Setting biaxial strain in the (001) plane to reach a chosen mean nearest-neighbour distance in GaAs (zinc blende)

At which biaxial strain in the (001) plane does the mean nearest-neighbour distance of GaAs (zinc blende) reach 2.4678 Å, within 0.0020 Å? This is determined here through MACE-MPA-0 calculations in MACE. The runs were restricted to -3, -1.5, 0, +1.5 and +3 %, and no other settings can be evaluated.

The run at +1.5 % returns 2.4973 Å. At this stage the result is too high. It is known that stretching a crystal usually moves its atoms apart. The search therefore moves to -1.5 %, where the value is 2.4753 Å. A linear estimate from the last two results places the target near -2.5 %. At -3 %, the closest setting available, the value is 2.4666 Å. The target is thereby reached within the tolerance, which ends the search after a total of three runs.